For PbO2 (rutile), we look for the share of Pb replaced by Si that brings the mean nearest-neighbour distance to 1.813 Å, allowing a deviation of 0.001 Å, and we do so by running r2SCAN calculations in VASP. In answering this, we are restricted to the settings at which a run can be made, namely 0, 25, 50, 75 and 100 %.

Starting at 75 %, we obtain 1.811 Å.

That lies below the target. With only one run we do not yet know which way to move, so we add a run at 50 %, which yields 1.813 Å.

The result therefore lies close enough to the target of 1.813 Å, and we stop after two runs.